The task in this entry is to find the strain along [001] under uniaxial stress at which the volume per atom of Rb2AgPdF6 (I4/mmm) comes to 17.00 Å³, with a tolerance of 0.01 Å³. I use PW91 in SIESTA. I can only run calculations at the following settings: -3, -2, -1 and 0 %.

At -3 % the result is 16.93 Å³. So far the result is too low. It is known that stretching a crystal usually gives it more volume. This points me to -1 %, and that run gives 17.11 Å³. A straight line through the last two runs reaches the target at about -2.2 %. The nearest setting available is -2 %, which gives 17.00 Å³. The result falls inside the tolerance, and I stop the search at this point.

The following table collects the runs I have described, kept in the order I ran them.

\begin{tabular}{lr}
\hline
strain (\%) & volume per atom (Å³) \\
\hline
-3 & 16.93 \\
-1 & 17.11 \\
-2 & 17.00 \\
\hline
\end{tabular}